Which of these 13 crystals that contain ruthenium has a mean nearest-neighbour distance of 2.718 Å, within 0.030 Å? We calculate the mean nearest-neighbour distance for one candidate at a time, using r2SCAN in VASP.

The mean atomic mass is already known for every candidate. Here it is:

```
candidate	mean atomic mass (u)
NiIr2RuSi8 (Cmmm)	64.07
Al3RuW (I4mm)	73.17
FeRuSi4 (Pmma)	44.88
NiCu3Ru (I4mm)	70.08
TiRuO3 (R3c)	39.39
TaRu (CsCl type)	141.01
AlCuRu (Imma)	63.87
TiRuMo2CN (Imm2)	61.14
Ti3AlRu4 (Im-3m)	71.86
AuRuGe2 (Pmn2_1)	110.82
V2IrRuO6 (R3)	49.12
Ni2Ir3RuSi3 (P3m1)	97.71
Ru8Ge2BP (I4mm)	82.97
```

To choose well, we use what earlier results show for crystals that contain ruthenium, namely that a higher mean atomic mass mostly comes with a larger mean nearest-neighbour distance.

For V2IrRuO6, the first one we try, the mean nearest-neighbour distance is 1.977 Å. Too low. So we look for a higher mean atomic mass and choose TaRu, at 141.01 u. Its result is 2.735 Å. We have found our crystal, so the search is finished.